Which of 13 films that contain tellurium reaches an ionisation energy of 5.364 eV? A deviation of up to 0.040 eV is accepted. The candidates are calculated one after the other, using PBE in the unnamed code.

Earlier calculations give the mean nearest-neighbour distance for every candidate. The table lists them.

| candidate | crystal structure | film | mean nearest-neighbour distance (Å) |
|---|---|---|---|
| SnPb4Te2Se3(11-20) | R3m | 6.7 Å | 2.837 |
| Sb2As2Te3S3(010) | C2/m | 8.0 Å | 2.478 |
| SnPbTeS(11-20) | R3m | 8.8 Å | 2.768 |
| Na4MgTe2Cl2(100) | I4/mmm | 5.9 Å | 2.770 |
| Zn2Cd2Te3Se(11-20) | R3m | 6.7 Å | 2.635 |
| Zn2Hg3Te3Se2(11-20) | R3m | 4.5 Å | 2.595 |
| ZnCd3Te2Se2(11-20) | P3m1 | 6.7 Å | 2.626 |
| GeSnTeSe(11-20) | R3m | 19.1 Å | 2.760 |
| SnPb4Te2S3(010) | I4mm | 6.2 Å | 2.812 |
| HgZnTe2(11-20) | R3m | 9.1 Å | 2.686 |
| CdPbTeS(11-20) | R3m | 6.4 Å | 2.693 |
| ZnBe3TeSe2S(010) | Cm | 7.6 Å | 2.168 |
| Cd2HgTe2Se(010) | Imm2 | 6.9 Å | 2.742 |

The choice of candidates relies on earlier results for films that contain tellurium. There, the ionisation energy mostly falls as the mean nearest-neighbour distance rises. Those with a larger mean nearest-neighbour distance mostly have a lower ionisation energy.

The search starts with ZnCd3Te2Se2(11-20). The calculated ionisation energy is 5.595 eV.

The last result is too high. A crystal with a larger mean nearest-neighbour distance is next. This is CdPbTeS(11-20), with a mean nearest-neighbour distance of 2.693 Å. It gives 5.052 eV.

A straight line through the last two results puts the target at a mean nearest-neighbour distance of about 2.655 Å. Among those left, Zn2Cd2Te3Se(11-20) comes nearest, at 2.635 Å. It gives 5.349 eV.

Its value meets the target of 5.364 eV within the tolerance. The search stops with this crystal.